The task is to find the strain along [11-20] under uniaxial stress at which Ga7InSe7S (P3m1) has a band gap of 0.69 eV, to within 0.01 eV. The calculations use PBE+D3(BJ) in GPAW 26.7.0. The calculations can be set up for the following settings and no others: -1, 0, +1 and +2 %.

We start at +2 % and obtain 0.61 eV. The first result, taken at an end of the range, was too low. This leaves only one direction open. Running with 0 % gives 0.78 eV. Fitting a straight line to the last two results puts the target near +1.1 %. The run at +1 %, the nearest setting, gives 0.70 eV. The deviation from the target of 0.69 eV is within the tolerance, so no further runs are needed.